The task is to find the biaxial strain in the (0001) plane that brings the volume per atom of LiPb2BiO6 (R3) to 14.057 Å³ within 0.010 Å³. I use vdW-DF-C09 in SIESTA 5.4.2 for each run. The settings available to me are -1.5, -1, -0.5 and 0 %, and nothing in between.

I start at 0 %, which gives 14.195 Å³. So far the value is too high. From physics, stretching a crystal usually gives it more volume. I therefore continue with -1 %, and the result is 14.052 Å³. That is close enough to the target of 14.057 Å³, and I stop.